Our goal is a density of 15.640 g/cm³ for WN (WC type), within 0.030 g/cm³, and the setting we can change is the biaxial strain in the (0001) plane. We find it by running PBE calculations in VASP 6.6.1. Before we look for an answer, keep in mind that calculations can only be run at a fixed set of settings, namely 0, +1, +2 and +3 %.

The search starts at +3 %, where the result is 15.274 g/cm³. The value so far is too low. We know that stretching a crystal usually lowers its density, so the next setting should lie on the side this points to. We try +2 %, which gives 15.456 g/cm³. A straight line through the last two runs reaches the target at about +1.0 %. The nearest setting available is +1 %, and it gives 15.645 g/cm³. This is within the tolerance, so we stop. In total the search needed three runs.